The biaxial strain in the (001) plane at which the in-plane stress of Ti2Sn2Te3S5 (Pm) reaches −2.37 GPa within 0.30 GPa is sought. It is determined by PBE+D3(BJ) calculations with VASP. Runs are restricted to -2.4, -1.2, +1.2 and +2.4 %, and no other settings can be used.

Starting at +1.2 %, the result is 1.31 GPa.

It is known that more stretching needs more tensile stress. With the current value too high, −2.4 % was therefore chosen next, and −3.00 GPa was obtained.

The results at −2.4 % and +1.2 % bracket the target. The next run, at −1.2 %, gives −1.45 GPa.

No setting meets the target. The target of −2.37 GPa lies between the results for the neighbouring settings −2.4 % and −1.2 %, but neither result is within the tolerance. The closest is −2.4 %, with −3.00 GPa. A straight-line interpolation between the two reaches the target at about −1.9 %.